The share of Mg replaced by Cd is sought at which the mean nearest-neighbour distance of MgZnS2 (P3m1) comes to 2.353 Å, within 0.001 Å. The mean nearest-neighbour distance is calculated with PBEsol in VASP. Restriction: the setting is limited to 0, 33.3, 66.7 and 100 %.

At 33.3 %, the first run gives 2.359 Å.
The value is too high. One run does not give the direction, so a second run follows at 0 %: 2.353 Å.
This is close enough to the target, and the search ends here after two runs.